We calculate the surface energy of 12 films with (0001) faces with LDA in VASP 6.6.1, one candidate at a time, until one comes within 0.06 J/m² of 0.49 J/m². Earlier calculations give the mean nearest-neighbour distance of all candidates, collected in the following table.

```
candidate,crystal structure,film,mean nearest-neighbour distance (Å)
GeO2(0001),P3_221,5.6 Å,1.694
Gd2O3(0001),P-3m1,17.3 Å,2.281
La2O3(0001),P-3m1,5.9 Å,2.388
GaInO3(0001),R-3,18.6 Å,1.970
Ti3Sn(0001),P6_3/mmc,9.4 Å,2.743
GaP(0001),R-3m,18.9 Å,2.292
LaCl3(0001),P6_3/m,10.8 Å,2.793
Ag3AuS2(0001),R32,11.0 Å,2.297
AlCoW(0001),P3_112,6.4 Å,2.432
Ti3AgS3(0001),P6_3/mmc,6.7 Å,2.344
Mg3Sn(0001),P6_3/mmc,12.8 Å,3.060
Pb(0001),hcp,14.6 Å,3.396
```

Among films with (0001) faces, a larger mean nearest-neighbour distance has mostly gone with a lower surface energy in earlier results, and the search uses this to choose candidates. For Mg3Sn(0001), the first candidate, we get 0.59 J/m². The result is above the target. Next is Pb(0001), whose mean nearest-neighbour distance is larger at 3.396 Å, and it comes out at 0.50 J/m². This is the crystal we were looking for, and the search ends here.